Finding the strain along [11-20] under uniaxial stress that gives SnS2 (P6_3mc) a chosen extinction coefficient at 193 nm

We want the extinction coefficient at 193 nm of SnS2 (P6_3mc) to come to 1.873, give or take 0.007, by changing the strain along [11-20] under uniaxial stress. Each run is a calculation with HSE06+D3 in VASP. Only the following settings are available for runs: -2, -1, 0, +1 and +2 %.

A first calculation at 0 % yields 1.887. This is too high, and one run cannot tell us which way to go. A second run at +2 % gives 1.994.

We moved away from the target, so the next run is at -1 %, on the opposite side. It gives 1.853. The available settings -1 % and 0 % are neighbours, and the target of 1.873 lies between their results, yet neither result is within the tolerance. The closest of the two is 0 %, with 1.887. A straight line between the two results reaches the target at about -0.4 %.